The aim is to find, among 15 crystals that contain hydrogen, a crystal whose minimum direct gap is 1.5 eV to within 0.2 eV. The minimum direct gap was computed with LDA in SIESTA 5.4.2, one candidate at a time. Before these calculations, the structures were relaxed with a different method, PBEsol. The table below lists the mean atomic mass of each candidate, which is already known.

| candidate | structure | mean atomic mass (u) |
|---|---|---|
| CaH2CClO3 | C2/m | 17 |
| Ca2MgBi2H4O10 | P-1 | 36 |
| AlH3 | Pnnm | 8 |
| Ba5As3H | P6_3/mcm | 101 |
| Ca5As3H | P6_3/mcm | 47 |
| Li3TlH8N4 | I-4 | 18 |
| NaLi2H3 | P-3m1 | 7 |
| Ca2MgP2H4O10 | P-1 | 17 |
| CsPH2O4 | P2_1/m | 29 |
| LiH2N | I-4 | 6 |
| NaBH4 | P4_2/nmc | 6 |
| Ca2MgSb2H4O10 | P-1 | 27 |
| Sr5As3H | P6_3/mcm | 74 |
| KLi3H8N4 | I-4 | 8 |
| NaLi3H8N4 | I-4 | 7 |

In earlier results for crystals that contain hydrogen, the mean atomic mass and the minimum direct gap mostly move in opposite directions, so that a higher mean atomic mass goes with a smaller minimum direct gap. We use this to pick candidates.

The first candidate is NaLi3H8N4, whose minimum direct gap comes out as 2.6 eV.

Since the result is too high, we moved to a higher mean atomic mass and calculated Ca2MgSb2H4O10 (27 u), obtaining 2.8 eV.

The result for Ca2MgSb2H4O10 moved away from the target, against the rule of thumb, so the mean atomic mass is not all that matters here. The search continues nonetheless. Since the result is too high, we moved to a higher mean atomic mass and calculated Ca5As3H (47 u), obtaining 0.4 eV.

Fitting a straight line to the last two results gives a mean atomic mass of about 38 u for the target. The next candidate is Ca2MgBi2H4O10 (36 u), the nearest one remaining, which gives 1.4 eV.

This crystal therefore meets the requirement, and no further candidates need to be calculated.